For ZnHgSnS4 (I-4), I need the share of S replaced by Se that brings the lattice parameter c to 10.787 Å, within 0.030 Å. The runs use PET-OMAD-S in UPET. The available settings are 0, 25, 50, 75 and 100 %, and nothing in between.

First run, at 0 %: 10.635 Å.

Since the first run sat at an extreme setting and gave too low a value, only one direction is left to search. The next run used 25 %. It gave 10.771 Å.

That meets the target of 10.787 Å, and I end the search.